### Tuning the density of LiBC (P6_3/mmc) by pressure

The pressure giving LiBC (P6_3/mmc) a density of 2.37 g/cm³ (within 0.01 g/cm³) is sought. Each run uses PBEsol in VASP 6.6.1. Runs are available only at 0, 3, 6 and 12 GPa.

Run 1, at 0 GPa: 2.19 g/cm³. Value so far is too low. Since pressure raises the density, the next setting is 6 GPa, which gives 2.29 g/cm³. Estimate by straight line: 10.8 GPa. Next run at 12 GPa: 2.37 g/cm³. At 12 GPa: 2.37 g/cm³. Meets 2.37 g/cm³. Search closed after three runs.

The runs so far are listed below in chronological order.

```
pressure (GPa)  density (g/cm³)
0                          2.19
6                          2.29
12                         2.37
```